# Screening crystals that contain gallium for a specified density

Which of 12 crystals that contain gallium has a density of 6.66 g/cm³, to within 0.10 g/cm³? To answer this, the density is calculated with PBE in VASP 6.6.1 for one candidate at a time. Known values of the mean atomic mass for all candidates are collected in the table below.

| candidate | structure | mean atomic mass (u) |
|---|---|---|
| Al3Ga2As2P3 | Cm | 46.32 |
| Ga5InSb3AsP2 | Cm | 80.47 |
| SrZrGaSb | Amm2 | 92.58 |
| Ga2CoAg | Amm2 | 76.56 |
| TiTaGaO6 | P4_2nm | 43.84 |
| Al3GaB2As6 | Cm | 51.82 |
| GaIn5Sb6 | C2/m | 114.53 |
| Sc3AlGa2N6 | P3m1 | 32.11 |
| GaPb4 | I4/mmm | 179.70 |
| Y3Sc2GaN6 | P4mm | 42.53 |
| ScAlGa2In2N6 | Cm | 43.76 |
| Al3Ga3As4P2 | Pmn2_1 | 54.31 |

Previous results for crystals that contain gallium indicate that the density is mostly higher where the mean atomic mass is higher. This relation informs the selection. SrZrGaSb is calculated first and gives 5.57 g/cm³. Since the value falls short of the target, the next candidate should have a higher mean atomic mass. The choice falls on GaIn5Sb6 (114.53 u), which gives 6.73 g/cm³. This crystal thus satisfies the criterion, and the search ends here.